Which of the crystals of four elements has the wanted volume per atom

This search goes through 15 crystals of four elements to find one whose volume per atom is 26.01 Å³, within 0.50 Å³. Candidates are run one at a time with LDA in GPAW 26.7.0. The following table gives the known mean atomic mass of each candidate.

\begin{tabular}{lr}
\hline
candidate & mean atomic mass (u) \\
\hline
GaBiSbP (Pmm2) & 107.9 \\
AlGa3AsP3 (Amm2) & 50.5 \\
AlGaIn2N4 (P-42m) & 47.8 \\
HfTiPb2O6 (P4mm) & 73.7 \\
Mg6ZnCdSe8 (Cmmm) & 59.7 \\
AlGaSbAs (I2\_12\_12\_1) & 73.3 \\
GePbTeSe (R3m) & 121.6 \\
Na4Mg3ZnAs4 (I-42m) & 44.2 \\
Y2CN2O2 (P-3m1) & 35.7 \\
Mg3Zn2Cd3Se8 (Pm) & 73.3 \\
MgZnCd2Se4 (P3m1) & 78.8 \\
Ba2TiSnO6 (Amm2) & 53.7 \\
CeAlGaCu3 (P2/m) & 71.2 \\
Zn2GeSnO6 (R3) & 41.8 \\
AlGaSbAs (P3m1) & 73.3 \\
\hline
\end{tabular}

To choose the next candidate, the workflow relies on earlier results for crystals of four elements: in these, a higher mean atomic mass mostly comes with a larger volume per atom.

Our first calculation, for Ba2TiSnO6, gives a volume per atom of 13.04 Å³. The result is below the target. We move to a crystal with a higher mean atomic mass, GaBiSbP at 107.9 u, and obtain 25.96 Å³. Since this matches 26.01 Å³ within the tolerance, the search ends with this crystal.